### Tuning the transverse strain of AlGaIn2P4 (R3m) by strain along [11-20] under uniaxial stress

A series of PET-MAD-S 1.6+D3(BJ) calculations in UPET was undertaken to establish the strain along [11-20] under uniaxial stress at which the transverse strain of AlGaIn2P4 (R3m) lies within 0.1 % of -0.4 %. The runs are restricted to -2.4, -1.2, +1.2 and +2.4 %, and no other settings are available.

The initial run was made at -2.4 % and produced 0.7 %. The value obtained so far is too high. Since a crystal that is stretched in one direction usually shrinks across it, the next run was made at -1.2 %, which gives 0.3 %. A linear estimate from the last two results places the target at about +0.9 %. The run was made at +1.2 %, the closest setting available, and yielded -0.3 %. This lies within the tolerance of the target, and the search is concluded after three runs.